Al2In3P5 (I-4m2): which biaxial strain in the (001) plane gives a volume per atom of 24.42 Å³, to within 0.05 Å³? Calculations with PET-OMat-S in UPET 0.3.1 should answer this. Calculations are limited to the settings -2, -1, 0, +1 and +2 %.

Run 1, at 0 %, gives 24.02 Å³.

+1 % next, because the value is too low and stretching a crystal usually gives it more volume. Result: 24.24 Å³.

The last two runs, joined by a straight line, meet the target at roughly +1.8 %. Using +2 %, the nearest available, gives 24.45 Å³.

That meets the target of 24.42 Å³ within tolerance. No further runs needed.